## Target ionisation energy: a search among films with (001) faces

This workflow searches 10 films with (001) faces for an ionisation energy of 6.169 eV, accepting results within 0.100 eV. Each candidate is calculated in turn with HSE06@PBE in GPAW. These calculations start from structures that had already been relaxed with PBE.

Values of band gap from earlier calculations are available for all candidates:

\begin{tabular}{lrrr}
\hline
candidate & crystal structure & film & band gap (eV) \\
\hline
NaBiO2(001) & C2/c & 4.8 Å & 3.635 \\
Ge(001) & P4\_32\_12 & 5.3 Å, H-capped & 2.455 \\
MgH2(001) & rutile & 9.0 Å & 4.500 \\
BaO2(001) & I4/mmm & 3.5 Å & 4.417 \\
MgS(001) & rock salt & 13.1 Å & 3.780 \\
BaS(001) & rock salt & 9.6 Å & 3.108 \\
PbSe(001) & rock salt & 18.6 Å & 1.221 \\
Si(001) & diamond & 10.9 Å, H-capped & 1.837 \\
MgC2(001) & I4/mmm & 5.6 Å & 4.563 \\
LiAlO2(001) & P4\_12\_12 & 9.4 Å & 5.454 \\
\hline
\end{tabular}

The search draws on a trend seen in earlier results for films with (001) faces, where a larger band gap mostly comes with a higher ionisation energy.

For the first candidate, LiAlO2(001), the result is 7.645 eV. Too high. The next choice is NaBiO2(001), whose band gap of 3.635 eV is smaller, and it yields 5.825 eV. The last two results, joined by a straight line, indicate a band gap of around 3.979 eV. The closest candidate still available is MgS(001) (3.780 eV). Its result is 6.196 eV. With this result inside the tolerance, the crystal sought has been found.